## Screening of crystals of space group C2/m by minimum direct gap

This search looked among 10 crystals of space group C2/m for one with a minimum direct gap of 1.565 eV, within 0.200 eV, calculating one candidate after another with HSE06 in VASP 6.6.1. The crystal structures had been relaxed with PBE beforehand. The table below lists the known mean atomic mass of each candidate.

```
candidate,mean atomic mass (u)
Ba2YCu5S6,62.4
TiPt2SnS8,67.8
Li5TaO5,26.9
Cs2LaYZn2Te6,115.8
LaInCu2O4,55.6
YScIn2N4,52.4
ScGaO3,32.5
Bi4PBrO4,101.1
InAu7O4,129.8
SiGe4PbN8,45.6
```

Previous results for crystals of space group C2/m indicated that the minimum direct gap mostly fell as the mean atomic mass rose, those with a higher mean atomic mass having a smaller minimum direct gap. The search followed this.

The search began with Bi4PBrO4, which gave 1.003 eV. Too low, so the search moved to a lower mean atomic mass, choosing TiPt2SnS8 at 67.8 u. It gave 1.335 eV. Drawing a straight line through the last two results gave a mean atomic mass of about 44.7 u. SiGe4PbN8, at 45.6 u, was closest among those left and gave 1.638 eV. This one fell within the tolerance and was taken as the result of the search for 1.565 eV.